### Finding the share of Nb replaced by Ta that gives Nb (Fd-3m) a desired density

At which share of Nb replaced by Ta does the density of Nb (Fd-3m) come to 12.42 g/cm³, within 0.40 g/cm³? We settle this by calculations with HISS in the unnamed plane-wave code. Calculations are available only at the following settings: 0, 16.7, 50, 83.3 and 100 %.

The first run, at 83.3 %, gives 14.97 g/cm³. Being above the target, this result calls for a second run to find the trend. At 100 % we obtain 16.27 g/cm³.

Drawing a straight line through the two most recent results, the target lies at roughly 51 %. At the nearest setting, 50 %, the result is 12.40 g/cm³. This is close enough to 12.42 g/cm³ to end the search, which took three runs in total.